Among 9 crystals that contain lithium, one with a minimum direct gap of 3.2 eV ± 0.1 eV is to be found. mBJ calculations in VASP 6.6.1 are made for one candidate at a time. The calculations were done on structures that had previously been relaxed with HSE06.

Already available for all candidates is the mean atomic mass, as listed below.

| candidate | mean atomic mass (u) |
|---|---|
| Li8GeSnO8 (Amm2) | 20.8 |
| Li8ZrSnO8 (Amm2) | 21.9 |
| Li8TiSnO8 (Amm2) | 19.4 |
| Li8SnPbO8 (Amm2) | 28.3 |
| LiAl2AgTe4 (I-4) | 84.9 |
| LiAl2AgSe4 (I-4) | 60.6 |
| Li2MoO4 (spinel) | 24.8 |
| LiAl2AgS4 (I-4) | 37.1 |
| LiScO2 (R-3m) | 21.0 |

Previous calculations on crystals that contain lithium mostly show a smaller minimum direct gap for those with a higher mean atomic mass. The search was guided accordingly.

Li8SnPbO8 is calculated first, and its minimum direct gap comes out as 3.5 eV.

The result is above the target. LiAl2AgS4, whose mean atomic mass is higher (37.1 u), is calculated next, and 4.1 eV is obtained.

With LiAl2AgS4, the result moved away from the target instead of toward it. The mean atomic mass is evidently not all that counts, and further candidates are tried. Since the value is too high, a higher mean atomic mass is looked for. LiAl2AgSe4 (60.6 u) is chosen and gives 3.2 eV.

Since the result lies within the tolerance of the target, the search among the crystals is ended here, after three runs.